At what biaxial strain in the (001) plane does the volume per atom of ZrVSe4 (Pc) come to 21.645 Å³? A result within 0.040 Å³ is accepted, and each run is made with SevenNet-0 in SevenNet. Only a limited set of settings is available for the calculations, namely -3.6, -2.4, -1.2 and 0 %.

At -2.4 %, the calculation yields 21.387 Å³. The next setting is fixed by the observation that stretching a crystal usually gives it more volume. As the present value is too low, the run is made at -1.2 %. It gives 21.636 Å³. This is within the tolerance, and the search is ended.